The share of Br replaced by Cl at which Cd3Br4F2 (I4/mmm) reaches a given formation energy

The task is to find the share of Br replaced by Cl at which Cd3Br4F2 (I4/mmm) has a formation energy of -1.26 eV/atom, within 0.01 eV/atom. The runs use PBEsol in the unnamed plane-wave code. Runs can be made only at 0, 25, 50, 75 and 100 %. Settings in between cannot be run.

First run: 50 %, giving -1.29 eV/atom. A second run is needed to find the direction, since the value is too low. At 100 % it gives -1.35 eV/atom. A straight line through the last two runs reaches the target at about 25 %. The nearest available setting is 25 %. It gives -1.26 eV/atom. The target was -1.26 eV/atom. This result is within the tolerance, so the search ends.